## On the biaxial strain in the (001) plane needed for a given band gap in Zr3HfO8 (P1)

Calculations with PBE in VASP are used to find at which biaxial strain in the (001) plane the band gap of Zr3HfO8 (P1) comes to 3.960 eV, within 0.020 eV. Runs could be performed at -4.5, -3, -1.5 and 0 % and at no other settings.

Starting at 0 %, the value obtained is 3.679 eV. With the first run placed at the extreme end of the range and its result too low, the search could only move in one direction. -1.5 % was therefore tried next, giving 3.805 eV. A straight line through the last two runs reaches the target at about -3.3 %. The nearest available setting is -3 %, which gives 3.966 eV. Since this is within the tolerance of the target value, the search was complete after three runs.